Selecting from crystals that contain tungsten by density of states near the Fermi level

Using FLEUR MaX-R8.1 with PBE, we go through 12 crystals that contain tungsten, one at a time, to find a density of states near the Fermi level of 0.793 states/eV per atom within 0.030 states/eV per atom. All calculations start from structures relaxed earlier with PBEsol. Here are the candidates together with their known mean atomic mass.

| candidate | mean atomic mass (u) |
|---|---|
| ReW4 (R-3m) | 184 |
| Ta3WC4 (Pm-3m) | 97 |
| NbWCN (P3m1) | 76 |
| VWN2 (P-6m2) | 66 |
| CoW6Mo (P-6m2) | 157 |
| WMo (Cmme) | 140 |
| WMoSi4 (P4/mmm) | 65 |
| Re7W (Pmmm) | 186 |
| TiWN (Pmn2_1) | 82 |
| TaW4C5 (P-6m2) | 98 |
| TaVWC2 (R3m) | 88 |
| NbW2 (P-3m1) | 154 |

Among crystals that contain tungsten, a higher mean atomic mass has mostly gone with a higher density of states near the Fermi level in earlier results, which helps us decide what to try.

We start with TaVWC2, whose density of states near the Fermi level comes out as 0.603 states/eV per atom.

Since the result is below the target, we pick a crystal with a higher mean atomic mass, namely TaW4C5 (98 u). It gives 0.258 states/eV per atom.

This time the rule of thumb fails: TaW4C5 takes us further from the target, which shows that the mean atomic mass alone does not decide the outcome. We continue. We need to go up, so we try a higher mean atomic mass: ReW4 at 184 u, which gives 0.653 states/eV per atom.

The value falls short, so we look for a higher mean atomic mass. Re7W has 186 u and gives 0.804 states/eV per atom.

That lies close enough to 0.793 states/eV per atom, so this is the crystal the search was meant to find.